A target band gap among films that contain oxygen

Target: a band gap of 2.39 eV, give or take 0.10 eV. Candidates: 14 films that contain oxygen. Method: r2SCAN in the unnamed plane-wave code, one crystal per run.

For every candidate, the mean nearest-neighbour distance is available from earlier calculations. They are listed below.

| candidate | crystal structure | film | mean nearest-neighbour distance (Å) |
|---|---|---|---|
| CoAgO2(11-20) | R-3m | 8.5 Å | 1.91 |
| ZrTiO4(100) | Pmma | 9.7 Å | 1.94 |
| TaVO5(010) | P2_1/m | 3.7 Å | 1.75 |
| NbWO2(110) | – | 8 Å, W at the surface | 2.08 |
| Ti6NO(10-11) | P-31c | 8.0 Å | 2.04 |
| V2Cd2O7(110) | C2/m | 11.1 Å | 1.80 |
| Sr2CoCu2S2O2(100) | I4/mmm | 3.8 Å | 2.21 |
| GeO2(101) | rutile | 9.7 Å | 1.80 |
| Na3VO4(100) | I-42m | 12.5 Å | 1.91 |
| LiNbO2(11-20) | P6_3/mmc | 7.2 Å | 1.98 |
| GaBiTeO6(11-20) | P312 | 5.2 Å | 1.89 |
| YVO4(101) | I4_1/a | 9.1 Å | 1.80 |
| ZnGeO3(10-11) | R-3 | 8.2 Å | 1.82 |
| Al3GaO6(11-20) | R-3 | 7.3 Å | 1.77 |

For films that contain oxygen, earlier results point one way: a larger mean nearest-neighbour distance mostly comes with a smaller band gap. The choice of candidate follows this. Starting with Sr2CoCu2S2O2(100), we get a band gap of 0.00 eV. Since that is too low, we pick a crystal with a smaller mean nearest-neighbour distance, namely LiNbO2(11-20) at 1.98 Å. It gives 0.55 eV. Too low. So next a crystal with a smaller mean nearest-neighbour distance: GeO2(101), whose mean nearest-neighbour distance is 1.80 Å. It gives 2.53 eV. Too high, so we go to a larger mean nearest-neighbour distance: ZnGeO3(10-11) (1.82 Å), which gives 2.39 eV. This crystal meets the condition, and the search ends here.